The effective hole mass of HfPtS4 (P2/m) should come to 0.647 mₑ, within 0.001 mₑ. I search over the biaxial strain in the (100) plane, with r2SCAN+D3(BJ) in GPAW 26.7.0. Only -1.5, -0.75, 0, +0.75 and +1.5 % can be computed, so I stay with those.

I start at 0 %. It gives 0.658 mₑ.

Too high. One run does not show which way to go, so I try +0.75 %. It gives 0.703 mₑ.

Further from the target than before. I switch sides and run -0.75 %, which gives 0.647 mₑ.

That meets the target of 0.647 mₑ, and I end the search.

The table lists every run so far, in the order of execution.

```
strain (%)	hole mass (mₑ)
0	0.658
0.75	0.703
-0.75	0.647
```